The task is to find, among 11 crystals of space group Cmmm, one with a maximum zone-centre phonon frequency without LO shift of 290.9 cm⁻¹, give or take 10.0 cm⁻¹. Candidates are calculated one by one with SevenNet-0 in SevenNet 0.13.0. For each candidate, the mean nearest-neighbour distance has already been calculated. Those values are as follows.

\begin{tabular}{lr}
\hline
candidate & mean nearest-neighbour distance (Å) \\
\hline
TiGeSe4 & 2.53 \\
Al4CoNiIr2 & 2.53 \\
Sb4TeSO4 & 2.46 \\
V5Ir & 2.56 \\
Zr2VW3 & 2.67 \\
CdSn2Pb3Se6 & 2.94 \\
CoPdF4 & 2.06 \\
Hf3NbO8 & 2.19 \\
ZrHf3N4 & 2.26 \\
NbSbS4 & 2.49 \\
Na2YSe2F & 2.59 \\
\hline
\end{tabular}

Among crystals of space group Cmmm, a larger mean nearest-neighbour distance has usually gone together with a lower maximum zone-centre phonon frequency without LO shift. That pattern steers the search. For CdSn2Pb3Se6, the first crystal calculated, the maximum zone-centre phonon frequency without LO shift is 135.8 cm⁻¹. The result falls short, pointing to a crystal with a smaller mean nearest-neighbour distance. We take Zr2VW3, at 2.67 Å, and obtain 296.5 cm⁻¹. This is the crystal being sought, so the search ends here.